**The transverse strain of Nb2MnCoSb2 (R3m) as a function of strain along [11-20] under uniaxial stress: locating a target value**

Our question concerns Nb2MnCoSb2 (R3m): which strain along [11-20] under uniaxial stress yields a transverse strain of −0.860 % within 0.100 %? We proceed by running SevenNet-0 calculations in SevenNet. Since calculations could be done at -3, -1.5, +1.5 and +3 % only, the question must be answered among these values.

At +3 %, the starting point, the result is −1.223 %. At present the result is too low. We know that a crystal that is stretched in one direction usually shrinks across it, and this points towards +1.5 %. That setting gives −0.631 %. Here the search finds no suitable setting. −0.860 % falls between the results of +1.5 % and +3 %, two neighbouring settings, and both lie outside the tolerance. The closest result is that of +1.5 %, namely −0.631 %, and a linear interpolation suggests +2.1 %.